The task is to determine the strain along [100] under uniaxial stress that brings the mean nearest-neighbour distance of Ti8Si7Ge (Pmmm) to 2.612 Å within 0.001 Å. All runs use PET-OMat-S in UPET. Runs are available only at the following settings: -2.4, -1.6, -0.8 and 0 %.

The first run, at 0 %, gives 2.620 Å.

Status: too high. Because stretching a crystal usually moves its atoms apart, the search moves to -1.6 %, which yields 2.612 Å. This is within tolerance of the target, and the search ends.